We want the pressure at which Rb2KNb3O9 (P3m1) has a volume per atom of 12.788 Å³, to within 0.060 Å³. The runs below use HSE06 in VASP. Keep in mind that the calculations are available at 0, 3, 6 and 12 GPa and at no other settings.

Starting at 0 GPa, we obtain 13.407 Å³. The current value is too high, and pressure lowers the volume per atom. This points to 3 GPa as the next setting. The run gives 13.044 Å³. Fitting a straight line to the last two runs gives about 5.1 GPa. The nearest available setting, 6 GPa, yields 12.754 Å³. That meets the target within the tolerance, which ends the search after three runs.